The search concerns YSc6InN8 (C2/m): which biaxial strain in the (001) plane gives a density of 5.088 g/cm³, within 0.010 g/cm³? It is carried out with PBEsol in VASP 6.6.1. Only the settings 0, +1, +2 and +3 % can be used for runs.

At +3 %, the first result is 4.937 g/cm³. The value so far is too low. Since stretching a crystal usually lowers its density, +2 % was run next. It gave 5.009 g/cm³. A straight line through the last two runs reaches the target at about +0.9 %. The nearest available setting, +1 %, gives 5.082 g/cm³. With this, the target of 5.088 g/cm³ is matched within the tolerance. The search ends here.